## Screening crystals with the fluorite structure for a given linear thermal expansion coefficient at 300 K

The aim is to find, among 10 crystals with the fluorite structure, one whose linear thermal expansion coefficient at 300 K equals 8.44 ×10⁻⁶/K within 0.60 ×10⁻⁶/K. Candidates are calculated one at a time with PBEsol, using Quantum ESPRESSO. The bulk modulus of each candidate is known from earlier calculations and is listed below.

| candidate | bulk modulus (GPa) |
|---|---|
| PdGe2 | 116.1 |
| PbCl2 | 43.6 |
| SiPb2 | 47.2 |
| BaBr2 | 28.2 |
| SrF2 | 72.9 |
| HgF2 | 101.6 |
| LaH2 | 66.8 |
| BaF2 | 61.1 |
| PtSi2 | 167.9 |
| CaF2 | 87.0 |

Earlier results for crystals with the fluorite structure show that those with a higher bulk modulus mostly have a smaller linear thermal expansion coefficient at 300 K. This guides the choice of candidates. The calculation begins with BaF2 and yields 18.38 ×10⁻⁶/K. This is above the target, so a crystal with a higher bulk modulus is next: PdGe2, with 116.1 GPa. It gives 12.08 ×10⁻⁶/K. To lower the result, we select PtSi2, with a higher bulk modulus of 167.9 GPa. Its value is 8.19 ×10⁻⁶/K. It is the crystal that was looked for, and the search ends here.